The goal is a mean nearest-neighbour distance of 2.6208 Å, within 0.0200 Å. The candidates are 13 crystals of space group R3m. We calculate them one after the other with r2SCAN, using VASP. For every candidate, the mean atomic mass is known in advance. Here it is.

```
candidate    mean atomic mass (u)
Ga4SbAs3                       78
Mn2NiCu                        58
Ga4CdSb4Se                     96
Nb2Cd3Sb3P                    102
ZnFe4NiO8                      34
AlGa6As5P2                     63
Mg3CdSeS3                      45
Zr4HfCN4                       61
Zr2Si3Ge3C2                    51
Nb5Ge2SnC2                     75
NbVPC                          47
SnSeS                          77
Si4Ge                          37
```

Which candidate comes next? For crystals of space group R3m, earlier results help. A higher mean atomic mass there mostly means a larger mean nearest-neighbour distance. The first candidate is NbVPC. The calculation gives 2.2226 Å. Too low. We move to a higher mean atomic mass and choose Ga4CdSb4Se, whose mean atomic mass is 96 u. The result is 2.6161 Å. The search ends here, after two runs. This is the crystal we looked for.